# Matching a target density within crystals of two elements

Which of 16 crystals of two elements has a density of 16.5 g/cm³, within 0.5 g/cm³? You calculate the density for one candidate at a time with PBE in ABINIT. You start from the known mean atomic masses of the candidates, listed below.

| candidate | structure | mean atomic mass (u) |
|---|---|---|
| HfO2 | I4_1/amd | 70 |
| NbV | CsCl type | 72 |
| W3Mo | Ama2 | 162 |
| CdTe | zinc blende | 120 |
| NbCu | WC type | 78 |
| IrO2 | rutile | 75 |
| SnSe | rock salt | 99 |
| ScZr3 | Cu3Au type | 80 |
| Al3W | I4/mmm | 66 |
| AlAs | zinc blende | 51 |
| VN | zinc blende | 32 |
| MgO | P6_3/mmc | 20 |
| NbMo3 | Cmmm | 95 |
| GeSn | zinc blende | 96 |
| VPt2 | Immm | 147 |
| YRh | CsCl type | 96 |

Among crystals of two elements, those with a higher mean atomic mass mostly have a higher density in earlier results, and this guides our choice. NbCu comes first, with a density of 8.4 g/cm³. To raise the value, you take W3Mo, with a higher mean atomic mass (162 u), and obtain 16.5 g/cm³. The value is close enough to 16.5 g/cm³, so this crystal is the answer.